Which of 13 films with (010) faces that contain boron has a surface energy of 3.223 J/m² within 0.100 J/m²? Surface energy is calculated one candidate at a time with PBEsol in the unnamed plane-wave code.

From previous calculations, the candidates have the following mean nearest-neighbour distances:

| candidate | crystal structure | film | mean nearest-neighbour distance (Å) |
|---|---|---|---|
| FeNi3B4(010) | Amm2 | 5.7 Å | 1.8890 |
| VMnB2(010) | Amm2 | 6.0 Å | 1.9351 |
| Al2GaBSb2As2(010) | Cm | 8.0 Å | 2.3106 |
| ThReB4(010) | Cmmm | 14.3 Å | 2.0160 |
| TiNbB2(010) | Amm2 | 6.5 Å | 2.0278 |
| FeNiB(010) | Ima2 | 10.0 Å | 2.0408 |
| ThWB4(010) | Cmmm | 4.8 Å | 2.0362 |
| CoNiB(010) | Ima2 | 9.8 Å | 2.0141 |
| FeNiB2(010) | Amm2 | 7.1 Å | 1.9242 |
| Co3B(010) | Pnma | 9.8 Å | 1.9905 |
| AlBP2(010) | Cm | 5.0 Å | 2.0323 |
| Ti2BC(010) | P2_1/m | 9.1 Å | 1.9792 |
| Lu2AlGaB8(010) | Amm2 | 9.2 Å | 1.9527 |

Earlier results for films with (010) faces that contain boron show that a larger mean nearest-neighbour distance mostly goes with a lower surface energy. This guides the choice of candidates.

Starting with Al2GaBSb2As2(010): surface energy 0.631 J/m². Since the target is undershot, the next candidate is FeNiB(010), whose mean nearest-neighbour distance is smaller at 2.0408 Å, and it returns 3.249 J/m². Close enough to 3.223 J/m², so this is the crystal sought.